At what biaxial strain in the (001) plane does the volume per atom of ZrTiPb2O6 (I4mm) come to 14.35 Å³, within 0.02 Å³? To find out, calculations were run with PBE in SIESTA 5.4.2. Calculations are available only at the settings -2.4, -1.6, -0.8 and 0 %.

Starting at 0 %, the calculation produces 13.89 Å³. The result of the first run, made at an end of the range, is too low. Only settings on one side are left, and -0.8 % comes next, giving 13.90 Å³. The last run came closer but fell short, so the setting is moved further, to -1.6 %. This gives 14.07 Å³. A straight line fitted to the previous two runs crosses the target at about -2.92 %. The next calculation uses the closest available setting, -2.4 %, and yields 14.34 Å³. The result falls within the tolerance, which ends the search after four runs.